# Searching films that contain iron for a target net spin moment per atom

The task is to find, among 10 films that contain iron, a crystal with a net spin moment per atom of 0.332 μB, to within 0.060 μB. Each candidate is calculated separately with PBEsol in the unnamed plane-wave code.

Previous calculations provide the density of states near the Fermi level of each candidate. The table lists them.

| candidate | crystal structure | film | DOS within 0.2 eV of the Fermi level (states/eV per atom) |
|---|---|---|---|
| Al3Fe2(001) | I4/mmm | 14.2 Å | 0.8 |
| FeNi3(100) | I4/mmm | 5.2 Å | 1.2 |
| FeCoNi(11-20) | P3m1 | 3.7 Å | 1.3 |
| MnFe2Co3Ni(100) | – | 10 Å, Mn at the surface | 1.2 |
| Fe2Ni3(10-11) | R-3m | 4.3 Å | 1.3 |
| FeMoSi2(100) | P2_1 | 9.3 Å | 0.8 |
| Fe5Co2Ni3(110) | P2/m | 8.5 Å | 1.0 |
| Fe2Co3Ni3(111) | – | 8 Å, Co at the surface | 1.0 |
| Fe2Co3Ni(110) | Pmm2 | 6.0 Å | 1.1 |
| FeCoB2(100) | Pmn2_1 | 4.5 Å | 0.6 |

The search is guided by earlier results for films that contain iron: where the density of states near the Fermi level is higher, the net spin moment per atom is mostly larger too. Starting with Fe5Co2Ni3(110), we get 1.840 μB. This is too high, so the next candidate has a lower density of states near the Fermi level: FeCoB2(100), with 0.6 states/eV per atom. It gives 0.349 μB. This is the crystal the search was looking for.